Locating the thickness of a film with (100) faces at which Si2GeC (Pmn2_1) reaches a set surface energy

We search for the thickness of a film with (100) faces that brings the surface energy of Si2GeC (Pmn2_1) to 0.64 J/m², allowing 0.01 J/m², using PBE in the unnamed code. We can run the calculation at 6.7, 8.4, 10 and 11.7 Å, but not at any other setting.

We start at 11.7 Å and obtain 0.41 J/m². Run one was made at the edge of the available settings. Its value was too low, which leaves settings on one side only. Setting 8.4 Å comes next and gives 0.57 J/m². Right direction, not far enough: we move on to 6.7 Å and obtain 0.64 J/m². With this, the target is met and the search is complete.